Which of 11 crystals of space group P1 has a band gap of 1.88 eV within 0.20 eV? The band gap is calculated with PBE0@PBE in GPAW, one candidate at a time. All crystal structures were relaxed beforehand with PBE.

The known mean atomic mass of the candidates is as follows:

| candidate | mean atomic mass (u) |
|---|---|
| Si6GeSn | 44.98 |
| Al7Sb3As3P | 57.85 |
| Al2GaInN4 | 36.82 |
| Zr3HfO8 | 48.35 |
| Al5GaSb2As4 | 62.32 |
| Mg3Si2Ge2SnN8 | 31.57 |
| YInSiGeO7 | 37.86 |
| SiGe3N4O2 | 33.40 |
| Zr3HfSe8 | 90.33 |
| Si3GeN4O2 | 24.49 |
| NaLi7B4O10 | 12.49 |

The choice uses the trend found earlier for crystals of space group P1: a higher mean atomic mass mostly comes with a smaller band gap. The search begins with Al5GaSb2As4, with a band gap of 2.17 eV. Since the result is too high, we turn to a higher mean atomic mass and take Zr3HfSe8 (90.33 u). It gives 1.93 eV. This crystal matches the target of 1.88 eV within tolerance and is the one sought, found after two runs.